**Finding the share of S replaced by Se at which Cd3CoS4 (Amm2) reaches a target transverse speed of sound**

For Cd3CoS4 (Amm2), we look for the share of S replaced by Se that gives a transverse speed of sound of 1.88 km/s within 0.01 km/s. Each run is a calculation with PET-OMat-S in UPET 0.3.1. Calculations can be carried out only at the following settings: 25, 50, 75 and 100 %.

At 25 %, the calculation yields 2.06 km/s.

An initial value above the target, obtained at the limit of the range, left settings on only one side to try. Next was 75 %: 1.83 km/s.

Since the results at 25 % and 75 % enclose the target, 50 % is chosen next. The value there is 1.88 km/s.

The result falls within the tolerance, and the search stops after three runs.